Target: a band gap of 0.730 eV, within 0.080 eV, among 13 crystals that contain thallium. Each candidate is calculated separately with r2SCAN+D3(BJ) in VASP. Here is the volume per atom for each candidate, taken from earlier calculations.

```
candidate	volume per atom (Å³)
GaTlSeS (P-6m2)	26.11
Ga2Tl2TeSe3 (P3m1)	28.95
GaTlS2 (P3m1)	24.08
GaTlTeSe (P6_3mc)	30.39
Al3Tl3TeSe5 (Cm)	28.78
TlBi2 (P6/mmm)	31.42
BaTl2O2 (R-3m)	22.41
TaTlSe4 (P-6m2)	24.19
GaTlS2 (P-6m2)	24.42
NaTlF2 (R-3m)	15.96
SrTl2O2 (R-3m)	20.67
NbTlTe2Se2 (P-6m2)	25.73
GaTlTeSe (P-3m1)	30.27
```

Guide for the choice: in earlier results for crystals that contain thallium, those with a larger volume per atom mostly have a smaller band gap.

Candidate 1 is TaTlSe4, with a band gap of 0.000 eV.

That's too low, so next is a crystal with a smaller volume per atom: SrTl2O2, at 20.67 Å³. It gives 2.002 eV.

A straight line through the last two results puts the target at a volume per atom of about 22.91 Å³. Among the remaining candidates, BaTl2O2 comes nearest, at 22.41 Å³. It gives 1.950 eV.

Too high. Going to a larger volume per atom, I picked GaTlS2 (P3m1) (24.08 Å³), which gives 0.775 eV.

That matches the target of 0.730 eV, and the search is done after four runs.